Biaxial strain in the (001) plane and the minimum direct gap of NaCl (rock salt)

At which biaxial strain in the (001) plane does NaCl (rock salt) reach a minimum direct gap of 5.02 eV, to within 0.01 eV? This is settled by PBE calculations run in Quantum ESPRESSO. Available settings for the runs: -2.4, -1.2, 0, +1.2 and +2.4 %, and no others.

Run 1, at 0 %, comes out at 4.97 eV.
This falls short of the target, but a single result does not fix the direction, so the second calculation is placed at +2.4 %. It comes out at 4.83 eV.
A straight line through the last two runs reaches the target near -0.9 %. The nearest available setting is -1.2 %, which gives 5.02 eV.
Close enough to 5.02 eV. Done after three runs.

All runs described above are listed below in the order they were made.

```
strain (%)  minimum direct gap (eV)
0                              4.97
2.4                            4.83
-1.2                           5.02
```